### Finding the biaxial strain in the (001) plane that gives CdSe (zinc blende) a chosen band gap

At what biaxial strain in the (001) plane does the band gap of CdSe (zinc blende) reach 0.44 eV, to within 0.01 eV? We answer this with calculations using WC in Elk 10.4.9. The atomic positions and cell shapes come from an earlier relaxation with PBEsol. The choice is restricted to 0, +0.8, +1.6 and +2.4 %, since these are the only settings at which a run can be made.

We begin at +1.6 % and obtain 0.34 eV. The value is too low, but from one run we cannot tell the direction. So we try +2.4 %, which gives 0.29 eV. Drawing a straight line through the last two results, we expect the target at roughly 0.00 %. We run at 0 %, the closest available setting, and obtain 0.43 eV. This meets the tolerance, and no further runs are needed.